**A crystal with a chosen elastic constant C12 from among crystals with the wurtzite structure**

This search covers 10 crystals with the wurtzite structure and targets an elastic constant C12 of 47.24 GPa within 1.00 GPa. The elastic constant C12 is calculated for each candidate in turn, with WC in SIESTA. Earlier calculations provide the following mean nearest-neighbour distances for the candidates.

\begin{tabular}{lr}
\hline
candidate & mean nearest-neighbour distance (Å) \\
\hline
InP & 2.560 \\
HgTe & 2.849 \\
InSb & 2.836 \\
AlSb & 2.678 \\
ZnSe & 2.461 \\
MgTe & 2.794 \\
GaSb & 2.659 \\
SiC & 1.893 \\
CdS & 2.513 \\
MgS & 2.464 \\
\hline
\end{tabular}

Among crystals with the wurtzite structure, a larger mean nearest-neighbour distance has mostly gone with a lower elastic constant C12 in earlier results. We use this to pick candidates.

The first candidate is ZnSe, with an elastic constant C12 of 49.82 GPa. The result is above the target. Next is CdS, with a larger mean nearest-neighbour distance of 2.513 Å, giving 60.95 GPa. The result for CdS moved away from the target, against the rule of thumb, so the mean nearest-neighbour distance is not all that counts. We continue the search. To bring the value down, the search moves to a larger mean nearest-neighbour distance and takes AlSb (2.678 Å), which gives 37.57 GPa. A straight line through the last two results puts the target at a mean nearest-neighbour distance of about 2.610 Å. The closest remaining candidate is GaSb (2.659 Å), which gives 32.65 GPa. The result for GaSb breaks the rule of thumb, a reminder that the mean nearest-neighbour distance is not the only factor. The search continues. Since the value falls short, we try InP, whose mean nearest-neighbour distance is smaller at 2.560 Å. It gives 47.58 GPa. The search ends here, since this crystal is the one that matches 47.24 GPa.